This search varies the thickness of a film with (111) faces for AuBi2 (fluorite). The target mean nearest-neighbour distance is 3.011 Å, within 0.001 Å. Each run is a calculation with MACE-MPA-0 in MACE 0.3.16. Calculations can be done at 4.1, 8.2, 12.3 and 16.4 Å and at no other setting.

At 12.3 Å, the first run gives 3.032 Å.

The value so far is too high. A second run follows at 16.4 Å, to see which way to go. Result: 3.037 Å.

Wrong direction. Next run on the other side, at 4.1 Å: 3.011 Å.

The target 3.011 Å is met within the tolerance. The search ends here.